A search was made among 12 crystals of space group I4/mmm for a mean nearest-neighbour distance of 2.815 Å, within 0.050 Å, with each candidate calculated in turn using r2SCAN in VASP. The mean atomic mass of each candidate was already known and is listed in the following table.

| candidate | mean atomic mass (u) |
|---|---|
| Cs2NaBiI6 | 125.92 |
| ZrGa3 | 75.10 |
| BaMg2P2 | 49.58 |
| BaAu2Se2 | 137.84 |
| K5Sr2Bi3 | 99.77 |
| La2Ag2Si3O10 | 43.40 |
| Hf2NbN3 | 81.98 |
| Sn4PbSe5 | 107.69 |
| IrRe3 | 187.71 |
| LaPt2B2C | 93.78 |
| ScAlTl2F8 | 52.72 |
| HgPb2H6 | 69.00 |

For crystals of space group I4/mmm, previous results indicated that the mean atomic mass and the mean nearest-neighbour distance mostly rose together, those with a higher mean atomic mass having a larger mean nearest-neighbour distance. This informed the selection.

For La2Ag2Si3O10, the first candidate, the calculated mean nearest-neighbour distance was 1.910 Å. Being too low, the result led to the choice of Sn4PbSe5, a crystal with a higher mean atomic mass of 107.69 u, which yielded 2.985 Å. A straight line through the last two results put the target at a mean atomic mass of about 97.52 u. Of the candidates left, K5Sr2Bi3 came nearest, at 99.77 u, and it gave 3.600 Å. Contrary to the rule of thumb, the calculation for K5Sr2Bi3 led away from the target. The mean atomic mass was therefore not a complete guide. To lower the result, a candidate with a lower mean atomic mass was selected, namely BaMg2P2 (49.58 u). It gave 2.768 Å. The crystal was therefore the one sought, and the search concluded.